Finding the pressure that gives SiPbP2 (R3m) a chosen lattice parameter a

The aim is to find the pressure that brings the lattice parameter a of SiPbP2 (R3m) to 3.53 Å, to within 0.01 Å. Calculations use PBE+rVV10L in VASP 6.6.1. Runs can only be done at 0, 2, 4 and 8 GPa.

The first run, at 0 GPa, gives 3.77 Å.

The value so far is too high. Since pressure usually shortens the lattice parameters, the next run uses 4 GPa, which gives 3.61 Å.

The direction was right, so we push on to 8 GPa, which gives 3.53 Å.

This lies within the tolerance of the target, so the search ends after three runs.

Each of the runs just described is listed below, in the order in which it was made.

```
pressure (GPa)  a (Å)
0                3.77
4                3.61
8                3.53
```